Selecting among crystals that contain sulfur by effective hole mass

This section looks for one among 8 crystals that contain sulfur with an effective hole mass of 0.32 mₑ, within 0.02 mₑ. Candidates are calculated one at a time with PBEsol+D3(BJ) in SIESTA. Before these calculations, the structures were relaxed with r2SCAN+D3(BJ). Below, the band gap of each candidate is given. All values stem from earlier calculations.

| candidate | structure | band gap (eV) |
|---|---|---|
| Ga4TeSe2S | P3m1 | 0.47 |
| GaInS3 | Cmc2_1 | 1.74 |
| GaIn3Se2S2 | R3m | 0.50 |
| Hg3AsSe3SI | P6_3mc | 1.40 |
| In4Se3S | Pm | 0.44 |
| Ga4SeS3 | Cm | 1.37 |
| Ga7InSe7S | P3m1 | 0.87 |
| Al4TeSe2S | P3m1 | 0.67 |

For crystals that contain sulfur, a larger band gap mostly goes with a larger effective hole mass. The search uses this as a guide.

The search starts with Hg3AsSe3SI. It gives 1.28 mₑ.

The result is too high. The next candidate is In4Se3S, with a smaller band gap of 0.44 eV. It gives 0.15 mₑ.

A linear estimate from the last two results places the target near a band gap of 0.58 eV. The closest remaining candidate is GaIn3Se2S2 (0.50 eV). It gives 0.26 mₑ.

This lies below the target. A crystal with a larger band gap is tried next: Al4TeSe2S, at 0.67 eV. The result is 0.31 mₑ.

So this crystal meets the target of 0.32 mₑ. The search stops.